Search for a wanted minimum direct gap among crystals that contain potassium

This memo describes a search among 13 crystals that contain potassium for a crystal whose minimum direct gap is 2.71 eV, within 0.20 eV. Each candidate is calculated in turn with PBEsol in GPAW 26.7.0. From earlier calculations, the mean nearest-neighbour distance is already known for each candidate. The values are as follows.

| candidate | structure | mean nearest-neighbour distance (Å) |
|---|---|---|
| KZnP | P-6m2 | 2.6996 |
| CsKSnH6O6 | R3 | 1.3115 |
| KLaZr2O6 | Pmm2 | 2.1740 |
| K3BrO | Pm-3m | 2.7961 |
| CsKSnF6 | P3m1 | 2.1952 |
| KGaSe2 | I-42d | 2.6246 |
| K3SbTe4 | I-43m | 3.0045 |
| KGaS2 | I-42d | 2.5022 |
| K2PdBr3Cl | Amm2 | 2.6195 |
| K4ScTaCl12 | R-3m | 2.5705 |
| KZr2BiO6 | P4/mmm | 2.2115 |
| RbK5Cl6 | C2/m | 3.0964 |
| KZnF3 | cubic perovskite | 2.1936 |

In earlier results for crystals that contain potassium, the mean nearest-neighbour distance and the minimum direct gap mostly move in opposite directions, so that a larger mean nearest-neighbour distance tends to mean a smaller minimum direct gap. The candidates are picked with this in mind. The search begins with K2PdBr3Cl. Its minimum direct gap is 1.16 eV. Since the value is too low, the next choice is KZr2BiO6, with a smaller mean nearest-neighbour distance of 2.2115 Å. The result is 2.61 eV. This crystal meets the requirement, and the search ends here.